Protocol: the pressure needed for a target mean nearest-neighbour distance of HfTiIr2Si4 (Pm)

I want to find the pressure at which HfTiIr2Si4 (Pm) has a mean nearest-neighbour distance of 2.3993 Å, within 0.0008 Å. For this, I run r2SCAN calculations in the unnamed code. The protocol allows runs at 0, 1.5, 3, 4.5 and 6 GPa and at no other settings.

My first calculation is at 0 GPa, with a result of 2.4154 Å. So far the value is too high. It is known that pressure usually brings the atoms closer together. I therefore choose 3 GPa as the next setting and obtain 2.4073 Å. I estimate the target at about 6.0 GPa with a straight line through the previous two runs. Running at 6 GPa, the nearest setting, I obtain 2.3997 Å. This is close enough to 2.3993 Å, so no further run is needed.